## Finding the pressure that gives AlBN2 (P-3m1) a chosen minimum direct gap

The aim is to find the pressure at which the minimum direct gap of AlBN2 (P-3m1) reaches 2.20 eV, within 0.04 eV. Calculations with r2SCAN+D3(BJ) in VASP 6.6.1 answer this. Each crystal structure had first been relaxed using PBE+D3(BJ). The available runs cover the settings 0, 1.5, 3, 4.5 and 6 GPa. No other setting can be run.

The first run, at 0 GPa, gives 2.67 eV. The first run was made at an extreme setting. Its result was too high. This left only the settings on one side as candidates. The next choice was 1.5 GPa, which gave 2.41 eV. A straight line through the last two runs reaches the target at about 2.7 GPa. The nearest available setting is 3 GPa, which gives 2.23 eV. The run at 3 GPa gives 2.23 eV, which meets the target. In total, three runs were needed.

The table below lists every run described above, in the order in which it was made.

| pressure (GPa) | minimum direct gap (eV) |
|---|---|
| 0 | 2.67 |
| 1.5 | 2.41 |
| 3 | 2.23 |